**Biaxial strain in the (001) plane as a control on the minimum direct gap of Lu2NbAlO7 (Cm)**

This search targets a minimum direct gap of 4.41 eV, within 0.01 eV, for Lu2NbAlO7 (Cm). The variable is the biaxial strain in the (001) plane, and LAK calculations in VASP supply each value. Only the settings -0.8, 0, +0.8 and +1.6 % enter the calculations, so the answer must come from among them.

Starting at +0.8 %, we find 4.36 eV.

This is too low, and a single run does not show which way to go, so a second run follows at -0.8 %. It gives 4.42 eV. This meets the target of 4.41 eV within the tolerance, so no further runs are needed.